Search over biaxial strain in the (001) plane for the target band gap of PbS (rock salt)

For PbS (rock salt), we vary the biaxial strain in the (001) plane and calculate the band gap with PBE in VASP until it meets 0.597 eV, within 0.005 eV. The search is limited to the settings 0, +0.75, +1.5 and +2.25 %.

At 0 %, the first calculation yields 0.496 eV. The first run uses a setting at the end of the available range and gives a value that is too low. Only settings on one side remain, so the next run uses +0.75 %, which gives 0.536 eV. We keep the direction and extend the step to +1.5 %. The result is 0.569 eV. From a linear estimate on the last two points, the target lies at about +2.14 %. The run at the nearest setting, +2.25 %, gives 0.596 eV. This lies within the tolerance of the target, so the search ends here.